**Exercise: the biaxial strain in the (100) plane that gives La2LuYO6 (Pm) a chosen mean nearest-neighbour distance**

At what biaxial strain in the (100) plane is the mean nearest-neighbour distance of La2LuYO6 (Pm) equal to 2.2559 Å, within 0.0010 Å? We answer with PET-OMat-S runs in UPET. Runs are possible only at -1.6, -0.8, 0, +0.8 and +1.6 %.

A first run at 0 % yields 2.2692 Å. Because stretching a crystal usually moves its atoms apart, a result that is too high calls for -0.8 % next. It gives 2.2626 Å. The last two runs, joined by a straight line, meet the target at about -1.61 %. At -1.6 %, the nearest setting, the result is 2.2558 Å. Close enough to 2.2559 Å, within the tolerance. Done.